## Which of the films that contain indium has the wanted electron affinity?

r2SCAN calculations in VASP, done one candidate at a time, are used to find which of 10 films that contain indium has an electron affinity within 0.07 eV of 3.77 eV. The following table collects the band gap of the candidates, as obtained in earlier calculations.

\begin{tabular}{lrrr}
\hline
candidate & crystal structure & film & band gap (eV) \\
\hline
GaInP2(11-20) & R3m & 4.0 Å & 2.18 \\
Ga3In2Sb5(100) & Imm2 & 6.7 Å & 0.39 \\
YScInN3(010) & Imm2 & 7.0 Å & 1.60 \\
AlIn2P2N(11-20) & P3m1 & 3.8 Å & 2.14 \\
In4CdP4Se(11-20) & R3m & 6.3 Å & 1.03 \\
LuInO3(10-11) & R-3 & 9.2 Å & 2.18 \\
Al2InN3(110) & Cmc2\_1 & 4.9 Å & 1.32 \\
KInS2(11-20) & R-3m & 5.9 Å & 2.16 \\
InAlN2(010) & Cm & 5.0 Å & 1.08 \\
In3Sb2As(010) & Imm2 & 6.8 Å & 0.57 \\
\hline
\end{tabular}

We can use a trend from earlier results for films that contain indium: those with a larger band gap mostly show a smaller electron affinity. We start with LuInO3(10-11), which gives 3.09 eV. This is too low, so we move to a crystal with a smaller band gap: YScInN3(010), with 1.60 eV. It gives 2.35 eV. The result for YScInN3(010) moved away from the target, against the rule of thumb, so the band gap is not the only factor. We continue the search. Since the result is below the target, the next candidate should have a smaller band gap. We choose In3Sb2As(010) (0.57 eV), which gives 4.40 eV. We next take In4CdP4Se(11-20), whose band gap of 1.03 eV is closest to the linear estimate of 0.89 eV from the last two results. It gives 4.44 eV. This goes against the rule: In4CdP4Se(11-20) is further from the target, not closer. The band gap evidently does not decide everything, and the search goes on. Since the result is above the target, the next candidate should have a larger band gap. We choose Al2InN3(110) (1.32 eV), which gives 3.79 eV. The result is within the tolerance, so this is the crystal we were looking for.